The aim is to find the strain along [0001] under uniaxial stress at which the birefringence of NaTi2BiO6 (R3) equals -0.221 to within 0.001. Calculations were performed with r2SCAN in the unnamed plane-wave code. Calculations are available only at -0.8, 0, +0.8 and +1.6 %.

The initial calculation at 0 % yields -0.217. The value is too high. To determine the direction of change, a second run at +1.6 % was made, which gives -0.226. The last two results, connected by a straight line, meet the target at about +0.71 %. At +0.8 %, the closest available setting, the result is -0.221. With this result inside the tolerance, the search is complete. It required three runs.

The runs are collected below in the order in which they were made.

```
strain (%)  birefringence, extraordinary less ordinary index
0                                                     −0.217
1.6                                                   −0.226
0.8                                                   −0.221
```